Matching a set volume per atom for LiNbO3 (R3c) by varying the strain along [0001] under uniaxial stress

The volume per atom of LiNbO3 (R3c) is calculated at several values of strain along [0001] under uniaxial stress with PET-OMat-S+D3(BJ) in UPET, until it reaches 10.80 Å³ to within 0.01 Å³. Calculations are available only at -1.6, -0.8, 0, +0.8 and +1.6 %.

The search begins at 0 %, which gives 10.72 Å³.

At this stage the result is too low. It is known that stretching a crystal usually gives it more volume, so the search moved to +0.8 %, which gave 10.76 Å³.

The last two runs, joined by a straight line, reach the target at approximately +1.60 %. The next run is therefore at +1.6 %, which gives 10.80 Å³.

The result is within the tolerance, and no further runs are needed.

For reference, the runs are summarised here in the sequence in which they were made.

| strain (%) | volume per atom (Å³) |
|---|---|
| 0 | 10.72 |
| 0.8 | 10.76 |
| 1.6 | 10.80 |